For Zr4Ti2NbMoSi8 (Cm), the strain along [010] under uniaxial stress giving a volume per atom of 16.29 Å³, with a tolerance of 0.01 Å³, was searched for. The calculations were carried out at the PET-OMat-S level using UPET. The accessible settings are restricted to -2.4, -1.6, -0.8 and 0 %, and no runs are possible at any other value.

The search was started at -0.8 %. The result was 16.25 Å³.

So far the result is too low. It is known that stretching a crystal usually gives it more volume. Accordingly, 0 % is chosen as the next setting, and 16.29 Å³ is obtained. The tolerance is met, and the search is concluded with two runs in total.